Calculations with PBEsol in Quantum ESPRESSO are used to track down the strain along [100] under uniaxial stress at which the mean nearest-neighbour distance of ScCu2PS2 (I4/mmm) comes to 2.385 Å, allowing a margin of 0.001 Å. Because runs can only be performed at -3, -2, -1 and 0 %, the question comes down to choosing among these settings.

To begin with, a run at 0 % gives 2.389 Å. It is known that stretching a crystal usually moves its atoms apart. Since the value found so far is too high, the search shifts accordingly to -1 %, where the result is 2.387 Å. On a linear estimate, the target lies at about -2.0 %. The nearest setting that can be used is -2 %, and it gives 2.384 Å. That is within the tolerance, so the search ends there, after three runs.